## Matching a required mean nearest-neighbour distance within a set of crystals of three elements

Which of 9 crystals of three elements has a mean nearest-neighbour distance of 2.21 Å, within 0.03 Å? Candidates were calculated one at a time using rev-vdW-DF2 in CP2K.

Known values of the mean atomic mass for the candidates are tabulated below.

```
candidate	mean atomic mass (u)
TiPdGe (half-Heusler)	76
ZrHfO4 (Cmmm)	56
ZrTi2C3 (P-3m1)	37
NbBiTe4 (P2_1/m)	135
ZnIn2Ag (Heusler)	101
CdGeP2 (I-42d)	62
Lu3PbC (Pm-3m)	149
CdPbS2 (C2/m)	96
La4Se3S (Pm-3m)	103
```

Earlier results for crystals of three elements showed that those with a higher mean atomic mass mostly had a larger mean nearest-neighbour distance. This trend was used to choose the next candidate.

The initial candidate, NbBiTe4, yielded a mean nearest-neighbour distance of 2.91 Å. To bring the value down, a lower mean atomic mass was needed. CdGeP2, at 62 u, was calculated and returned 2.42 Å. The value was above the target. ZrTi2C3 followed, with a lower mean atomic mass of 37 u, and yielded 2.21 Å. The result met the target of 2.21 Å within the tolerance, so this was the crystal being sought.